Target: a lattice parameter b of 5.7881 Å for TaWN2 (Pmc2_1), within 0.0030 Å, reached by adjusting the share of N replaced by C. Each run is a MACE-MPA-0 calculation in MACE. Only the settings 0, 6.25, 12.5 and 25 % can be used for runs.

First, 0 % is tried, giving 5.7603 Å. The result from the first run, made at one end of the settings, is too low. The search is thus confined to one side, and 6.25 % follows. The value obtained is 5.7751 Å. A straight line through the last two runs reaches the target at about 11.7 %. The nearest available setting, 12.5 %, gives 5.7898 Å. The target is met at 12.5 %, with 5.7898 Å, after three runs.